The question here is which of 12 crystals that contain silver has a Young's modulus of 49.41 GPa, within 5.00 GPa. The Young's modulus is calculated one candidate at a time with PBEsol in the unnamed code. The volume per atom of each candidate is already known from earlier calculations and is listed in the table below.

| candidate | structure | volume per atom (Å³) |
|---|---|---|
| AlGa2Ag3O6 | C2/m | 11.6 |
| Al2Ag2Se3S | C2 | 23.1 |
| Cs4AgAu3O4 | Fmm2 | 26.1 |
| AlCu2Ag | Heusler | 13.5 |
| RbAg2I3 | Cmcm | 37.1 |
| CsAg2I3 | Cmcm | 38.5 |
| Al2CuAg | Pmm2 | 14.7 |
| AlAgPtRu | F-43m | 14.6 |
| CsAgO | I4/mmm | 26.3 |
| Na7Ag2P3 | C2/m | 36.2 |
| Li3Ag3Sn2 | Pmm2 | 17.4 |
| AlCu2AgTe4 | I-42m | 26.9 |

Earlier results for crystals that contain silver show that those with a larger volume per atom mostly have a lower value of the Young's modulus. This was used to guide the choice of candidates.

Starting with RbAg2I3, the Young's modulus comes out as 15.45 GPa.

The result lies below the target, so AlCu2AgTe4 is tried next, as its volume per atom is smaller (26.9 Å³). It gives 25.53 GPa.

The value is too low. The next choice is therefore Cs4AgAu3O4, which has a smaller volume per atom of 26.1 Å³, and its result is 25.79 GPa.

This is too low, so the next candidate has a smaller volume per atom: Li3Ag3Sn2, with 17.4 Å³. It gives 76.52 GPa.

A straight line through the two latest results points to a volume per atom near 22.0 Å³. The remaining candidate closest to this is Al2Ag2Se3S (23.1 Å³). The calculation yields 48.46 GPa.

This result is close enough to the target of 49.41 GPa, so the search ends with this crystal after five runs.